Share of Zr replaced by Hf as a means to set the formation energy of Zr2TeSO2 (P2_1)

Using Quantum ESPRESSO with LDA, we search for the share of Zr replaced by Hf that brings the formation energy of Zr2TeSO2 (P2_1) to −2.483 eV/atom within 0.002 eV/atom. Calculations are available only at 0, 25, 50, 75 and 100 %.

The run at 50 % returns −2.504 eV/atom. Too low, but the trend is not yet known. A second run at 75 % yields −2.514 eV/atom. The direction was wrong. On the opposite side, at 0 %, the result is −2.483 eV/atom. With this result within tolerance, the search for −2.483 eV/atom ends.

The table below lists every run in chronological order.

| share replaced (%) | formation energy (eV/atom) |
|---|---|
| 50 | −2.504 |
| 75 | −2.514 |
| 0 | −2.483 |